Question: at which pressure does the minimum direct gap of Al3As2P (P3m1) reach 2.43 eV, within 0.01 eV? We answer this with revPBE+D3 calculations in PySCF 2.15.1. The crystal structures were relaxed beforehand with PBEsol. The list of possible settings is fixed: 0, 1, 2, 3 and 4 GPa. Runs at other settings are not possible.

At 0 GPa, the first calculation gives 2.20 eV. The opening run used one end of the settings. Its value is below what we want. Only the settings on one side can help now. With 2 GPa, the result is 2.33 eV. The last two runs suggest, by a straight line, a setting of about 3.5 GPa. The closest we can use is 4 GPa. It gives 2.43 eV. That is within the tolerance of the target. The search ends here.